**Si7Sn5 (P3m1): the biaxial strain in the (10-10) plane at which a target mean nearest-neighbour distance is reached**

This page records a search for the biaxial strain in the (10-10) plane that gives Si7Sn5 (P3m1) a mean nearest-neighbour distance of 2.5067 Å, within 0.0010 Å. All runs were made with GFN1-xTB in tblite. No settings other than -1.6, -0.8, 0, +0.8 and +1.6 % are accessible for the runs.

The search is started at 0 %, where 2.5025 Å results.

It is known that stretching a crystal usually moves its atoms apart. With the current value too low, the search was therefore moved to +1.6 %, which gave 2.5116 Å.

The linear estimate from the last two runs is about +0.74 %. At +0.8 %, the closest setting available, 2.5069 Å is obtained.

The search ends at +0.8 %, where 2.5069 Å is obtained, after three runs.